At which strain along [001] under uniaxial stress does Ba2S3 (I4_1md) have an effective hole mass of 1.34 mₑ? Tolerance 0.01 mₑ. Runs use PBEsol in VASP 6.6.1. We can compute at 0, +1.5, +3 and +4.5 % and at no other settings.

At 0 % the value is 1.13 mₑ. Too low at the first run, which sat at the edge of the settings. So we can only go one way. The next run uses +1.5 %. Result: 1.20 mₑ. By a straight line through the last two points, the target lies at about +4.5 %. The run at +4.5 %, the closest setting available, gives 1.34 mₑ. Close enough to 1.34 mₑ. Search done after three runs.